Search over biaxial strain in the (001) plane for a set volume per atom of Nb (bcc)

Goal for Nb (bcc): find the biaxial strain in the (001) plane that gives a volume per atom of 18.365 Å³, to within 0.030 Å³. Runs are done in LAMMPS at the EAM level. Runs can be done only at -1.5, -0.75, 0, +0.75 and +1.5 %.

Beginning with 0 %, the value comes out at 18.098 Å³. Current value too low. As stretching a crystal usually gives it more volume, +1.5 % is the setting to try now. It gives 18.365 Å³. Target reached, and the search ends after two runs.